To find the strain along [110] under uniaxial stress at which the density of RhO2 (rutile) is 6.93 g/cm³, within 0.01 g/cm³, I ran a series of calculations with PET-OMat-S in UPET 0.3.1. I should add that I can only run the calculations at 0, +0.75, +1.5 and +2.25 % and at nothing in between.

I started at 0 % and got 7.03 g/cm³. The value so far was too high, and since stretching a crystal usually lowers its density, the next setting had to lie on the side that corrects this. I chose +1.5 %, which gave 6.96 g/cm³. On a straight line through the previous two points the target falls at about +2.14 %. Taking the nearest setting, +2.25 %, gave 6.93 g/cm³. Since this lies within the tolerance, the search was complete after three runs.